For SrCaF4 (R-3m), the question is which biaxial strain in the (0001) plane brings the minimum direct gap to 7.161 eV, within 0.010 eV. This is answered by calculations with PBEsol in GPAW. Runs are limited to -1.5, 0, +1.5 and +3 %, and no intermediate settings are available.

A first calculation is made at +1.5 % and gives 6.970 eV. This is too low, and a single run does not show which way to go, so a second run is made at -1.5 %. It gives 7.163 eV. The result is within the tolerance of the target value, so no further runs are needed.